**A target band gap among crystals that contain selenium**

Using VASP 6.6.1 with SCAN, band gap is calculated candidate by candidate to find which of 10 crystals that contain selenium reaches 1.700 eV within 0.100 eV. For each candidate, the formation energy from earlier calculations is shown below.

```
candidate,structure,formation energy (eV/atom)
Li6SeC,P-6m2,-0.315
SrSe,rock salt,-2.343
NbAu3Se4,P-43m,-0.386
Ba3SeS2,P-6m2,-2.351
BaNa2SiSe4,I-42m,-1.353
SiH2Se,P4/mmm,0.242
AlAgSe2,I-42d,-0.707
Cd4TeSe2S,Pm,-0.637
Pb4Te3Se,P3m1,-0.300
Hg3SeS2,I-4m2,-0.171
```

Among crystals that contain selenium, a higher formation energy has mostly gone with a smaller band gap in earlier results. The choice of candidates follows this trend.

First in line is SrSe, with a band gap of 2.642 eV.

A higher formation energy is needed, and BaNa2SiSe4 (−1.353 eV/atom) is calculated next, returning 2.670 eV.

With BaNa2SiSe4, the rule of thumb based on formation energy fails, and the result moves away from the target. The search continues. Next is Cd4TeSe2S, whose formation energy of −0.637 eV/atom is higher. Its result is 0.612 eV.

Following a straight line through the last two results points to a formation energy of roughly −1.016 eV/atom. The nearest candidate, AlAgSe2 with −0.707 eV/atom, gives 1.706 eV.

The result matches the target of 1.700 eV, so this crystal is the one sought.